We want to find the share of I replaced by F at which RbI (rock salt) has a longitudinal speed of sound of 3.53 km/s, to within 0.07 km/s. The calculations are done with PET-OMAD-S in UPET 0.3.1. The runs can only be carried out at the following settings: 0, 25, 75 and 100 %.

At 0 %, the first calculation gives 2.20 km/s. Because the opening run was made at an extreme setting and already gave a value that is too low, the search can only move in one direction. We continue with 25 %, which yields 2.44 km/s. The last change helped but did not go far enough. Going on to 75 % gives 2.92 km/s. Right direction, not far enough. A run at 100 % gives 3.51 km/s. At 100 %, with 3.51 km/s, the target of 3.53 km/s is met after four runs.